Target mean nearest-neighbour distance within crystals of space group C2

This search covers 10 crystals of space group C2. It seeks a mean nearest-neighbour distance of 2.2337 Å (tolerance 0.0400 Å) and calculates it with r2SCAN in the unnamed plane-wave code for one candidate at a time.

Known mean atomic masses of the candidates:

| candidate | mean atomic mass (u) |
|---|---|
| NbW2CN2 | 83.44 |
| TiSi2O6 | 22.23 |
| YSc4InN6 | 38.97 |
| In3AgAu | 129.86 |
| Mg2Cd2HgSe5 | 86.89 |
| Si5C7 | 18.71 |
| YAl4GaN6 | 29.22 |
| HfNbCN | 74.35 |
| Au4Br3N3 | 106.96 |
| Ag5Sn | 109.68 |

Guide for crystals of space group C2, from earlier results: a higher mean atomic mass mostly comes with a larger mean nearest-neighbour distance.

The search starts with YAl4GaN6, which gives 2.0067 Å.

To bring the value up, YSc4InN6 follows, whose mean atomic mass of 38.97 u is higher. Result: 2.2565 Å.

This is the crystal the search was for, and no further candidate is checked.